Identifying a crystal among lead-doped crystals with a required substitution energy

Among 9 lead-doped crystals, a crystal with a substitution energy of 2.563 eV, within 0.100 eV, is sought. The candidates are calculated individually with PBE in the unnamed plane-wave code. The table below lists the distance to the site's neighbours of each candidate, taken from previous calculations.

```
candidate    crystal structure                      defect  mean distance to neighbours (Å)
ScAlMgO4                   R3m  Pb-doped, cell of 28 atoms                            2.201
La3Ga2In3Tl                 P3  Pb-doped, cell of 27 atoms                            3.296
Ta6In5                P6_3/mmc  Pb-doped, cell of 44 atoms                            3.023
Al2In6AsN7                  Cm  Pb-doped, cell of 32 atoms                            2.332
NaLiAg2O2                 C2/c  Pb-doped, cell of 24 atoms                            2.500
GaP                   wurtzite  Pb-doped, cell of 36 atoms                            2.670
Ga2TeS2                 I4_1md  Pb-doped, cell of 30 atoms                            2.843
Cs3Sb2Br9                P-3m1  Pb-doped, cell of 28 atoms                            2.966
Tl6BiSb5                 P-4m2  Pb-doped, cell of 24 atoms                            3.000
```

For lead-doped crystals, previous results indicate that the substitution energy is mostly lower where the distance to the site's neighbours is larger. The choice of candidates is guided accordingly.

Calculation begins with Pb-doped Cs3Sb2Br9, which gives 0.165 eV. Being too low, the last result points to a smaller distance to the site's neighbours. Pb-doped GaP, with 2.670 Å, is calculated next and gives 2.225 eV. A linear estimate places the target at a distance to the site's neighbours of about 2.621 Å. The closest remaining choice, Pb-doped NaLiAg2O2 with 2.500 Å, returns 2.616 eV. Since the value is sufficiently close to the target of 2.563 eV, this is the crystal that was being looked for. The search required three runs.